Tuning the strain normal to the plane of In2SbP (R3m) by biaxial strain in the (0001) plane

At what biaxial strain in the (0001) plane would the strain normal to the plane of In2SbP (R3m) reach −1.1 %, within 0.1 %? Calculations with PBE in VASP were used to find out. Only a fixed set of settings was available for the simulations: -2, -1, +1 and +2 %.

A first calculation at −2 % yielded 1.1 %.

With the current value too high, the search drew on a basic fact: a crystal that is stretched in a plane usually gets thinner across it. Following it, the next run was made at +1 % and gave −0.5 %.

According to a linear estimate from the last two points, the target lay at about +2.1 %. The run at +2 %, the nearest setting, gave −1.1 %.

With that, the target of −1.1 % was met, and the search stopped.